Finding the share of O replaced by Se that gives SrO (rock salt) a set lattice parameter a

The task was to find the share of O replaced by Se that brought the lattice parameter a of SrO (rock salt) to 5.484 Å, within 0.050 Å. Calculations were done with PBEsol in Quantum ESPRESSO. Only the settings 0, 25, 50, 75 and 100 % were accessible to the calculations.

The first run, at 50 %, gave 5.785 Å. The value was above the target, and the direction was not yet known, so we tried 0 % next. This gave 5.123 Å. A linear estimate from the last two runs put the target near 27 %, so we ran at 25 %, the closest setting available. It gave 5.498 Å. It was within the tolerance, so the search stopped there.